At which strain along [100] under uniaxial stress does Zr2HfTiO8 (Cm) have a volume per atom of 13.80 Å³? We accept a deviation of 0.01 Å³. The calculations use SevenNet-0 in SevenNet 0.13.0. The available settings are -3.6, -2.4, -1.2 and 0 %. No other values can be used.

We start at 0 %. The result is 13.98 Å³. The current value is too high. Because stretching a crystal usually gives it more volume, the next setting is -2.4 %. This run gives 13.87 Å³. From the last two runs, a straight line points to about -3.9 %. We use -3.6 %, the nearest available setting. The result is 13.80 Å³. We are close enough to 13.80 Å³ now, so we stop. In total we made three runs.